Determination of the biaxial strain in its plane that yields a prescribed band gap in MoSeS (single layer)

At which biaxial strain in its plane does the band gap of MoSeS (single layer) come to 1.546 eV, within 0.030 eV? This is determined below with PBEsol in VASP. The settings considered here are restricted to 0, +1.5, +3 and +6 %.

The first run, at +1.5 %, yields 1.485 eV. The value is too low. To determine which way the setting should be changed, a further run is performed at 0 %, which gives 1.647 eV. The results for 0 % and +1.5 % lie on either side of 1.546 eV, and no other settings are available between them. Since both miss the tolerance, the search is concluded without success. The closer result, 1.485 eV, belongs to +1.5 %, and a linear estimate places the target near +0.9 %.